Na2SO4 (Fddd): determination of the strain along [100] under uniaxial stress that yields a target band gap

For Na2SO4 (Fddd), the strain along [100] under uniaxial stress is varied until the band gap comes within 0.01 eV of 5.14 eV, with each setting calculated in GPAW 26.7.0 at the LDA level. No setting other than 0, +1, +2 and +3 % can be used in a run.

The initial setting is +2 %, for which the calculation gives 5.18 eV. With the value too high and the direction unknown, the next run is placed at +1 %, where 5.22 eV is found. A straight line through the last two runs reaches the target at about +3.0 %. The nearest available setting, +3 %, is used next and gives 5.14 eV. With this result inside the tolerance, the search is complete after three runs.